Among 13 crystals that contain cobalt, one with a formation energy of -0.438 eV/atom (tolerance 0.030 eV/atom) is sought. Candidates are calculated one after the other with r2SCAN in the unnamed code.

For all candidates, the mean atomic mass is known in advance. The values are as follows.

| candidate | structure | mean atomic mass (u) |
|---|---|---|
| FeCo2Si | Heusler | 50 |
| VCo2SiGe | Cmcm | 54 |
| ZrTi3Co4Sb4 | P-43m | 80 |
| Co5Rh | Pmm2 | 66 |
| NbCoSi2 | P4/mmm | 52 |
| Nb3Co | Pm-3n | 84 |
| Co2PtSi6 | Immm | 53 |
| Ti2CoNiO6 | R3 | 31 |
| CoNi2PdSi2Ge2 | Pm | 61 |
| HfCo4Ge6 | I-42m | 77 |
| TaCoSi2 | Pmmm | 74 |
| AlCo | CsCl type | 43 |
| NbCo2Mo | Cmmm | 77 |

In earlier results for crystals that contain cobalt, crystals with a higher mean atomic mass were mostly found to have a higher formation energy. This is taken into account when selecting the next candidate.

1. Starting with HfCo4Ge6, we obtain a formation energy of -0.169 eV/atom.
2. This is too high, so a crystal with a lower mean atomic mass is next: TaCoSi2, whose mean atomic mass is 74 u. It gives -0.128 eV/atom.
3. For TaCoSi2 the value moved the wrong way, which shows that the mean atomic mass is not the only factor. The search continues from here. To bring the value down, we go to a lower mean atomic mass. The candidate Co5Rh, at 66 u, gives 0.014 eV/atom.
4. This does not follow the rule of thumb: Co5Rh takes the result away from the target. Other factors besides the mean atomic mass play a part, and the search goes on. Since the value is too high, the next candidate is VCo2SiGe, with a lower mean atomic mass of 54 u. Its result is -0.103 eV/atom.
5. Since the value is too high, the next candidate is AlCo, with a lower mean atomic mass of 43 u. Its result is -0.545 eV/atom.
6. From a linear estimate through the last two results, the target lies near a mean atomic mass of 46 u. The closest remaining candidate is FeCo2Si, at 50 u, which gives -0.432 eV/atom.

Since this is within the tolerance of the target, no further crystals need to be examined.